Which of 14 crystals of space group Fm-3m has a density of 3.17 g/cm³, within 0.20 g/cm³? We calculate the density for one candidate at a time, using PBEsol in VASP. We already know the mean atomic mass for all candidates. The table shows these values.

```
candidate,mean atomic mass (u)
Rb2SbBr6,86
Ca2ScTaO6,40
Ba2TaAlO6,58
Na3InF6,30
Cu6Br3N,63
Cs2AgBiF6,70
Cs2GaCuCl6,61
Na2LiScF6,21
NaSr2NbS6,48
Cs2AgSbCl6,71
Cs2AlInH6,41
CsKMg2F6,33
KB3H3,11
BiSb3,144
```

Among crystals of space group Fm-3m, a higher mean atomic mass mostly goes with a higher density. This is known from earlier results. It guided my choice.

1. The first candidate is Cs2AgSbCl6. Its density comes out as 3.99 g/cm³.
2. The result is above the target. The next candidate should have a lower mean atomic mass. We choose Ba2TaAlO6, at 58 u. It gives 7.60 g/cm³.
3. With Ba2TaAlO6, we got further from the target. This does not fit the rule of thumb. The mean atomic mass is only part of the story. The search continues. Since the result is too high, we look for a lower mean atomic mass. KB3H3 has 11 u. Its result is 1.50 g/cm³.
4. We draw a straight line through the last two results. It meets the target at a mean atomic mass of about 24 u. The nearest remaining crystal is Na2LiScF6 (21 u). Its result is 2.85 g/cm³.
5. A linear estimate from the last two results gives a mean atomic mass of about 23 u. Na3InF6 is the closest of the remaining candidates, with 30 u. It gives 3.27 g/cm³.

This result is within the tolerance, so the search is over. This is the crystal we wanted.